Finding a given effective electron mass among crystals of two elements

Among 10 crystals of two elements, the aim is one with an effective electron mass of 0.260 mₑ, within 0.008 mₑ. Candidates are calculated one after another with WC in GPAW 26.7.0. Below is the minimum direct gap of each candidate, taken from earlier calculations.

| candidate | structure | minimum direct gap (eV) |
|---|---|---|
| SiGe | zinc blende | 1.5 |
| BeO | P4_2/mnm | 6.9 |
| AlP | wurtzite | 2.3 |
| AlP | zinc blende | 3.1 |
| InP | zinc blende | 0.5 |
| BP | zinc blende | 3.4 |
| CaSe | CsCl type | 0.7 |
| SiO2 | rutile | 5.2 |
| GaP | zinc blende | 1.6 |
| BN | zinc blende | 8.8 |

For crystals of two elements, earlier results show a larger effective electron mass mostly in those with a larger minimum direct gap. The search follows this.

First candidate: AlP (zinc blende), giving 0.316 mₑ. The value is too high, so a smaller minimum direct gap is needed. AlP (wurtzite), at 2.3 eV, gives 0.318 mₑ. Contrary to expectation from minimum direct gap, the result for AlP (wurtzite) lies further from the target. The search continues with another candidate. Since the value is too high, the next choice is SiGe, whose minimum direct gap is smaller at 1.5 eV. The result is 0.265 mₑ. This is the crystal in question. The search is finished after three runs.